Worked example: the biaxial strain in the (001) plane at which CsRb5Au2Ge8 (Pmm2) reaches a given volume per atom

Here the biaxial strain in the (001) plane is varied until the volume per atom of CsRb5Au2Ge8 (Pmm2) lies within 0.080 Å³ of 32.315 Å³. Every run uses SevenNet-l3i5+D3(BJ) and the program SevenNet. It should be borne in mind that the computations are limited to -2.4, -1.6, -0.8 and 0 %.

At -2.4 % the calculation gives 31.386 Å³. It is known that stretching a crystal usually gives it more volume. With the present result too low, that points us towards -1.6 %, and the calculation there gives 31.766 Å³. A straight line through the last two runs reaches the target at about -0.44 %. The nearest available setting is -0.8 %, which gives 32.156 Å³. The direction was correct but the distance too small, so 0 % comes next, giving 32.535 Å³. Between -0.8 % and 0 % there are no further settings, and although their results straddle 32.315 Å³, neither is close enough. We report -0.8 % as the closest, at 32.156 Å³. Drawing a straight line between the two results, the target would be met at about -0.46 %.

All of the calculations discussed so far are summarised below, in the order in which they were made.

<table>
<tr><th>strain (%)</th><th>volume per atom (Å³)</th></tr>
<tr><td>-2.4</td><td>31.386</td></tr>
<tr><td>-1.6</td><td>31.766</td></tr>
<tr><td>-0.8</td><td>32.156</td></tr>
<tr><td>0</td><td>32.535</td></tr>
</table>